Finding which of the films with (11-20) faces reach a wanted surface energy

The aim is to find which of 11 films with (11-20) faces has a surface energy of 1.493 J/m², within 0.050 J/m². The surface energy is calculated for one candidate at a time, with PET-OMAD-S in UPET.

The candidates are listed below together with their mean nearest-neighbour distance. Each value is taken from earlier calculations.

| candidate | crystal structure | film | mean nearest-neighbour distance (Å) |
|---|---|---|---|
| CdZnS2(11-20) | P3m1 | 3.9 Å | 2.2990 |
| HfMoN2(11-20) | P-6m2 | 8.9 Å | 2.1037 |
| MoSiC2(11-20) | P6_3mc | 7.8 Å | 1.8771 |
| InN(11-20) | wurtzite | 7.2 Å | 2.0976 |
| AlGaInN3(11-20) | P3m1 | 9.9 Å | 1.9150 |
| CaZrBi2(11-20) | R-3m | 6.5 Å | 2.9767 |
| NbVN2(11-20) | P3m1 | 6.2 Å | 1.8819 |
| Mg2Sn2As3(11-20) | R3m | 6.1 Å | 2.6592 |
| CdHg2Te3(11-20) | P3m1 | 4.6 Å | 2.7447 |
| AlGaBiAs(11-20) | R3m | 6.5 Å | 2.5338 |
| MgCu3(11-20) | R-3m | 5.4 Å | 2.4560 |

Earlier results for films with (11-20) faces show that those with a larger mean nearest-neighbour distance mostly have a lower surface energy. This guides the choice of candidates.

1. The first calculation is for CdZnS2(11-20). It yields a surface energy of 0.330 J/m².
2. Being below the target, this calls for a candidate with a smaller mean nearest-neighbour distance. NbVN2(11-20), at 1.8819 Å, gives 1.472 J/m².

The result meets the target of 1.493 J/m² within the tolerance. This crystal is the one sought, and the search ends after two runs.